### Searching among crystals that contain niobium for a given elastic constant C33

This search looked for a crystal among 15 crystals that contain niobium with an elastic constant C33 of 539.8 GPa, within 20.0 GPa. The elastic constant C33 was computed one candidate at a time, with PET-MAD-S 1.6 in UPET.

The following table gives the formation energy of the candidates, which had been calculated earlier.

| candidate | structure | formation energy (eV/atom) |
|---|---|---|
| Hf2NbC2N | P3m1 | −1.2381 |
| TaNb4VN6 | P-62m | −1.3514 |
| Nb3Al2WC2 | P3m1 | −0.4707 |
| TaNb6P7 | R-3m | −0.6626 |
| TaNbCN | P321 | −0.8279 |
| Nb2Ru | I4/mmm | −0.2238 |
| TiTa2NbC4 | R3m | −0.8256 |
| NbCu6Mo | P-6m2 | 0.2524 |
| NbRu11 | R32 | −0.0487 |
| TaNb2AlW4 | P4/mmm | 0.0002 |
| Nb2W2CN | P4mm | −0.6075 |
| NbAl2WN4 | P3m1 | −0.9579 |
| Nb7Mo | I4/mmm | −0.0213 |
| HfTa2NbC4 | I4/mmm | −0.8301 |
| TaNbSi2 | R-3m | −0.1733 |

Since earlier results for crystals that contain niobium mostly paired a higher formation energy with a lower elastic constant C33, this was used to decide which candidate to try.

The first candidate was TaNb4VN6, with a calculated elastic constant C33 of 670.0 GPa. This was too high, so a crystal with a higher formation energy was chosen next: NbAl2WN4, whose formation energy was −0.9579 eV/atom. It gave 545.2 GPa. The result was within the tolerance, so this crystal was the one looked for.